We seek the pressure that brings the lattice parameter a of CuPd (CsCl type) to 2.9832 Å, within 0.0030 Å, using MACE-MPA-0 calculations in MACE. The admissible settings are 0, 3, 6 and 12 GPa, and no others.

First run, at 0 GPa: 3.0230 Å. Result so far: too high. Known relation: pressure usually shortens the lattice parameters. Next setting accordingly: 3 GPa. Value: 3.0030 Å. Estimate (straight line, last two runs): 6.0 GPa. Available setting closest to it: 6 GPa, with 2.9850 Å. The target is 2.9832 Å, and this result is within the tolerance. Total: three runs.